Calculations with SevenNet-l3i5+D3(BJ) in SevenNet are used to find, among 9 crystals that contain bismuth, one with a formation energy of -1.4162 eV/atom within 0.0500 eV/atom. Each calculation treats a single candidate. For each candidate, the table below gives the mean nearest-neighbour distance obtained in previous calculations.

```
candidate     structure  mean nearest-neighbour distance (Å)
Bi4Te2Se3S           Pm                                 2.90
BiSb3Te6             Cm                                 3.03
Ge2Bi2O7          Fd-3m                                 2.02
MnBi2Te2Se2        R-3m                                 2.90
BiOF               Pbcm                                 2.35
Li2YBiS4           C2/m                                 2.68
BiSb3Te4Se2          Cm                                 2.98
Bi2Sb2Te3Se3         Cm                                 2.90
GeSnBi2O7          Imma                                 2.06
```

For crystals that contain bismuth, previous calculations indicate that the formation energy is mostly higher where the mean nearest-neighbour distance is larger. The candidates are selected on this basis.

The search begins with BiSb3Te6. Its formation energy is -0.1688 eV/atom. The result exceeds the target. The next candidate is therefore BiOF, whose mean nearest-neighbour distance is smaller at 2.35 Å. Its result is -1.9264 eV/atom. Too low a result calls for a larger mean nearest-neighbour distance. The candidate Li2YBiS4, at 2.68 Å, gives -1.4339 eV/atom. With this result the search among the crystals is complete, after three runs.